Which of the crystals of space group Cm has the maximum zone-centre phonon frequency without LO shift we want

Among 9 crystals of space group Cm, I searched for one with a maximum zone-centre phonon frequency without LO shift of 252.8 cm⁻¹, within 20.0 cm⁻¹. The calculations used PET-OMat-S in UPET, one candidate per run.

The bulk modulus of every candidate is already known from earlier calculations. I have listed them below.

| candidate | bulk modulus (GPa) |
|---|---|
| VSi5SnC5 | 164.70 |
| Mg5HgTe5S | 35.76 |
| Ti2BiSbO6 | 56.95 |
| CoNiRu2Si8 | 160.89 |
| Mo3Si5Ge | 193.63 |
| Ni2SiGe | 147.23 |
| TaNb3AsP3 | 184.00 |
| Zn2CdHgTe4 | 37.40 |
| Al2In4Sb3P3 | 50.14 |

For crystals of space group Cm, earlier results link the two properties. Those with a higher bulk modulus mostly have a higher maximum zone-centre phonon frequency without LO shift. I picked candidates on that basis.

I started with Zn2CdHgTe4, which gives 163.0 cm⁻¹. That is too low. So the next candidate has a higher bulk modulus: Ti2BiSbO6, at 56.95 GPa. It gives 675.5 cm⁻¹. That is too high. So the next candidate has a lower bulk modulus: Al2In4Sb3P3, at 50.14 GPa. It gives 347.3 cm⁻¹. I stopped the search after three runs without a match. We were aiming for 252.8 cm⁻¹. The results and the search rule put the wanted bulk modulus between 37.40 GPa and 50.14 GPa. No candidate left untried has a bulk modulus in that window. The closest was Zn2CdHgTe4, with 163.0 cm⁻¹.